Question: at which biaxial strain in the (001) plane does the density of BaTiO3 (P4mm) reach 6.10 g/cm³, within 0.01 g/cm³? We answer this with PBEsol calculations in Quantum ESPRESSO 7.5. Only the settings -1.5, -0.75, 0, +0.75 and +1.5 % are available for runs.

Run 1 is at 0 % and gives 6.07 g/cm³. The last result is too low. The relevant physics is that stretching a crystal usually lowers its density. -0.75 % lies on the side this suggests. Its result is 6.10 g/cm³. That is within the tolerance of the target. The search ends here.